The question considered here is which thickness of a film with (110) faces gives NaCl (rock salt) an ionisation energy of 6.57 eV, to within 0.02 eV. It is answered with PBE calculations carried out in GPAW with local orbitals. The set of settings at which calculations were possible is limited to 4, 8.1, 12.1 and 16.1 Å.

A first run is made at 8.1 Å, giving 6.35 eV. The value lies below the target. To establish the direction in which to proceed, a second run is made at 12.1 Å, with the result 6.29 eV. The last step moved the value away from the target, so the next calculation is made on the other side, at 4 Å. It gives 6.57 eV. Since this agrees with the target of 6.57 eV to within the tolerance, the search concludes after three runs.